### Locating the strain along [11-20] under uniaxial stress at which Se (P3_221) reaches a target density

The aim is to find the strain along [11-20] under uniaxial stress that brings the density of Se (P3_221) to 5.47 g/cm³, within 0.01 g/cm³. We answer this with PBE+D3(BJ) in GPAW 26.7.0. The available settings are limited to -1.6, -0.8, 0, +0.8 and +1.6 %.

Our starting point is 0 %, with a result of 5.42 g/cm³. The current value is too low. Since stretching a crystal usually lowers its density, the next run uses -1.6 % and gives 5.47 g/cm³. This satisfies the tolerance, and the search concludes.